The aim is to identify which of 9 crystals of space group I-4 has a band gap of 3.1 eV, within 0.2 eV. The band gap is calculated for one candidate at a time, using SCAN in GPAW 26.7.0. Prior to these calculations, all structures were relaxed with r2SCAN. The known values of mean atomic mass for the candidates are given below.

```
candidate,mean atomic mass (u)
Li2GaInS4,40.83
SiGeO4,27.45
K2GaInS4,48.87
GaInAg2S4,66.07
GaInCu2Se4,78.44
GaInAu2S4,88.34
Na2GaInS4,44.85
KLaZrHfO6,54.37
CdCuAgSnSe4,89.80
```

For crystals of space group I-4, previous results indicate that the band gap is mostly smaller where the mean atomic mass is higher. The next candidate is chosen on this basis.

The search begins with GaInAg2S4. Its band gap is calculated to be 1.1 eV. The value lies below the target. The search therefore moves to Li2GaInS4, whose mean atomic mass of 40.83 u is lower, and obtains 3.0 eV. The value agrees with the target of 3.1 eV within the tolerance, so this crystal is the one being looked for.